For 10 crystals that contain lithium, the aim is to find one with a band gap of 1.8 eV (tolerance 0.2 eV). The band gap was obtained one candidate at a time, using PBEsol in Quantum ESPRESSO 7.5. Earlier calculations provide formation energy for all candidates, as summarised below.

```
candidate	structure	formation energy (eV/atom)
Li2TaSe2	P-4m2	-0.448
LiAgCO3	P2_1/c	-1.340
K3Na3Li6As4	Cm	-0.442
Li4Au	R-3m	-0.150
Li8HfO6	R-3	-2.296
Li2NiCuO4	I-4m2	-1.249
Li6VPO8	Pm	-2.448
LiNiO2	C2/m	-1.339
NaLi2CuS2	P-6m2	-0.748
LiTlNiF4	I4mm	-1.942
```

Since earlier results for crystals that contain lithium show that a smaller band gap is mostly found together with a higher formation energy, the candidates were chosen accordingly.

1. The first candidate is LiNiO2, for which a band gap of 0.0 eV is obtained.
2. Too low a value is obtained, so the search moves to a lower formation energy. Li8HfO6, at −2.296 eV/atom, gives 5.5 eV.
3. As the result is above the target, LiAgCO3 was chosen next for its higher formation energy (−1.340 eV/atom). This gives 1.9 eV.

With the target of 1.8 eV matched within tolerance, the search ends at this crystal after three runs.